# Locating a prescribed density of states near the Fermi level within crystals that contain sulfur

Among 9 crystals that contain sulfur, the search looks for a density of states near the Fermi level of 0.70 states/eV per atom, allowing 0.02 states/eV per atom. Each candidate is calculated separately with LDA in GPAW with local orbitals. All calculations start from structures relaxed earlier with r2SCAN+rVV10. The following table gives the mean atomic mass of each candidate, known before the search.

```
candidate   structure  mean atomic mass (u)
MgPbS2          P-6m2                  73.9
Ga2Ge2S5        P-3m1                  49.4
TaReSe2S2        P3m1                  98.2
Cd4Te2SeS          Pm                 102.0
Co2P2Se3S3         R3                  51.3
ReMoSe2S2        P3m1                  84.0
TiMo2Se4S2      P-3m1                  68.9
Al2Ge2S5        P-3m1                  39.9
NbReSe2S2        P3m1                  83.5
```

Among crystals that contain sulfur, a higher mean atomic mass has mostly gone with a higher density of states near the Fermi level in earlier results. The search uses this as a guide.

1. The calculation for Al2Ge2S5 comes first and yields 0.05 states/eV per atom.
2. The value is too low. The candidate TaReSe2S2 has a higher mean atomic mass, 98.2 u, and its result is 0.71 states/eV per atom.

This crystal is the one sought, and the search stops after two runs.